Task: among 11 films with (11-20) faces, find one with a surface energy of 2.20 J/m², within 0.10 J/m². Method: PBE. Program: Quantum ESPRESSO. One candidate per run. The mean nearest-neighbour distance of every candidate is known from earlier calculations:

```json
[
  {"candidate": "LiBC(11-20)", "crystal structure": "P6_3/mmc", "film": "6.9 Å", "mean nearest-neighbour distance (Å)": 1.7323},
  {"candidate": "ScAlN2(11-20)", "crystal structure": "P3m1", "film": "8.4 Å", "mean nearest-neighbour distance (Å)": 1.9114},
  {"candidate": "AlCu(11-20)", "crystal structure": "WC type", "film": "9.8 Å", "mean nearest-neighbour distance (Å)": 2.5099},
  {"candidate": "AlIn4As2P3(11-20)", "crystal structure": "R3m", "film": "6.3 Å", "mean nearest-neighbour distance (Å)": 2.5197},
  {"candidate": "KYF4(11-20)", "crystal structure": "R-3m", "film": "8.1 Å", "mean nearest-neighbour distance (Å)": 2.2626},
  {"candidate": "ZrC(11-20)", "crystal structure": "R3m", "film": "9.9 Å", "mean nearest-neighbour distance (Å)": 2.1986},
  {"candidate": "Ti4CN3(11-20)", "crystal structure": "R-3m", "film": "6.0 Å", "mean nearest-neighbour distance (Å)": 2.0126},
  {"candidate": "AlInBi2(11-20)", "crystal structure": "R-3m", "film": "8.5 Å", "mean nearest-neighbour distance (Å)": 2.9611},
  {"candidate": "AlBN2(11-20)", "crystal structure": "P3m1", "film": "8.6 Å", "mean nearest-neighbour distance (Å)": 1.5969},
  {"candidate": "InAlN2(11-20)", "crystal structure": "R3m", "film": "6.7 Å", "mean nearest-neighbour distance (Å)": 1.9149},
  {"candidate": "Sc3AlN4(11-20)", "crystal structure": "R-3m", "film": "7.8 Å", "mean nearest-neighbour distance (Å)": 2.0793}
]
```

For films with (11-20) faces, earlier results link mean nearest-neighbour distance and surface energy. A larger mean nearest-neighbour distance mostly comes with a lower surface energy. The choice below follows this.

1. The first candidate, Sc3AlN4(11-20), gives 2.64 J/m².
2. The result is too high. Next is a crystal with a larger mean nearest-neighbour distance: KYF4(11-20), with 2.2626 Å. It gives 0.34 J/m².
3. A straight line through the last two results puts the target at a mean nearest-neighbour distance of about 2.1144 Å. Of the candidates left, ZrC(11-20) comes nearest with 2.1986 Å, and it gives 2.06 J/m².

Result: no match found. The target was 2.20 J/m². The search rule and the completed runs place the expected mean nearest-neighbour distance between 2.0793 Å and 2.1986 Å. None of the remaining candidates falls in that interval. Closest value: 2.06 J/m², for ZrC(11-20).